Matching a wanted bulk modulus among crystals that contain scandium

My aim was a crystal with a bulk modulus of 226.6 GPa, within 5.0 GPa, chosen from 15 crystals that contain scandium. I calculated each candidate's bulk modulus in turn with PET-MAD-S 1.6 in UPET.

Here is the formation energy of each candidate, as found in earlier calculations.

```
candidate	formation energy (eV/atom)
YScInN3 (P3m1)	-1.37
ScIn5N6 (P31m)	-0.41
YSc4InN6 (Cmmm)	-1.76
ScV2IN2 (P-6m2)	-0.86
Sc3TiN4 (Pm-3m)	-2.15
Sc6GaInN8 (C2)	-1.66
Sc3AlGa4P8 (Fmm2)	-0.74
ScAgS2 (P-42_1m)	-1.43
ScAlAs2 (P-4m2)	-0.79
Sc4Te3Se (C2/m)	-1.44
Sc3InN4 (Pm-3m)	-1.64
YSc2Ga2N5 (R-3m)	-1.31
ScAl2InN4 (P1)	-1.27
Y6ScGaN8 (P2/m)	-1.74
Y4Sc3InN8 (P2/m)	-1.79
```

Among crystals that contain scandium, earlier results suggest that a higher formation energy mostly goes with a lower bulk modulus. That gave me a way to choose.

The first candidate is Sc6GaInN8, and its bulk modulus comes out as 197.7 GPa.

That is too low, so next comes a crystal with a lower formation energy: Y4Sc3InN8, with -1.79 eV/atom. It gives 165.4 GPa.

The rule of thumb failed for Y4Sc3InN8, whose result moved away from the target. So the formation energy is only part of the picture, and I continued. Since the value is too low, I chose Sc3TiN4, with a formation energy of -2.15 eV/atom, which is lower. The result is 224.9 GPa.

This crystal fits the target of 226.6 GPa, and I stopped there after three runs.